We search 13 crystals that contain bismuth for one whose band gap equals 0.86 eV within 0.10 eV. Each candidate in turn gets a calculation with HSE06 in VASP. Before these calculations, the crystal structures were relaxed with PBEsol. For every candidate, we already know the mean atomic mass, listed here:

```
candidate,mean atomic mass (u)
Bi2SeS2 (Pnma),112.21
ZrCoBi (half-Heusler),119.71
BiCN2F (Cmcm),53.60
Sc2InBiO6 (Cm),50.97
Al2Ga2BiSb3 (Pmm2),95.96
YNiBi (half-Heusler),118.86
BiSbS3 (C2),85.38
Sr6BiSbN2 (Fm-3m),88.45
GdYPt2Bi2 (R3m),175.71
Gd4BiSbC4 (P4/mmm),100.78
NaBiF6 (Fm-3m),43.24
Ba2TaBiO6 (Pmm2),76.06
KTi2BiO6 (I-42m),43.98
```

Earlier results for crystals that contain bismuth guide the search. In these crystals, the band gap is mostly smaller when the mean atomic mass is higher. We begin with BiSbS3 and obtain 1.38 eV. Too high, so we pick a crystal with a higher mean atomic mass, namely Al2Ga2BiSb3 at 95.96 u. It yields 0.78 eV. So the search ends here, with the crystal it looks for.